Determination of the biaxial strain in the (0001) plane at which ZrHf (WC type) attains a given density

For ZrHf (WC type), the density depends on the biaxial strain in the (0001) plane. The aim is to find the setting that gives 10.382 g/cm³ within a tolerance of 0.030 g/cm³, and r2SCAN calculations in VASP are used for this. Only a limited set of settings is available for the calculations, namely -4.5, -3, -1.5 and 0 %.

The first run, at 0 %, gives 9.802 g/cm³. The next setting is fixed by the observation that stretching a crystal usually lowers its density. As the present value is too low, the run is made at −1.5 %. It gives 10.002 g/cm³. From a linear estimate based on the last two results, the target should be reached near −4.3 %. The run is therefore made at −4.5 %, the closest setting available, and 10.383 g/cm³ is obtained. Since this lies within the tolerance, no further run is needed.